## Selecting crystals of space group Cm by mean nearest-neighbour distance

We calculate the mean nearest-neighbour distance of 14 crystals of space group Cm one after the other with PET-MAD-S 1.6+D3(BJ) in UPET 0.3.1, until a value lies within 0.0200 Å of 2.8143 Å.

The following table gives the known mean atomic mass of every candidate.

\begin{tabular}{lr}
\hline
candidate & mean atomic mass (u) \\
\hline
NaLi2Sc3N3Cl3 & 27 \\
In3TeSeS & 97 \\
NbReMoS6 & 63 \\
In6TeSe2S3 & 89 \\
Zn4TeSeS2 & 67 \\
AlGa3O6 & 33 \\
WMo3Se7S & 88 \\
SbAsTe2Se & 106 \\
AlGa2InP4 & 51 \\
Cd8Te3Se5 & 105 \\
W4Se7S & 110 \\
Ga2In2Sb3P & 96 \\
Sb2Te2Se & 116 \\
Bi2Sb2Te2Se3S & 119 \\
\hline
\end{tabular}

Among crystals of space group Cm, a higher mean atomic mass has mostly gone with a larger mean nearest-neighbour distance in earlier results, and the search uses this as a guide. We start with NaLi2Sc3N3Cl3: 2.2769 Å. Since the value is below the target, the next candidate has a higher mean atomic mass: WMo3Se7S at 88 u, giving 2.4943 Å. Below target, so the search moves to Bi2Sb2Te2Se3S, with a higher mean atomic mass (119 u), and obtains 2.8167 Å. The search therefore ends: this is the crystal sought.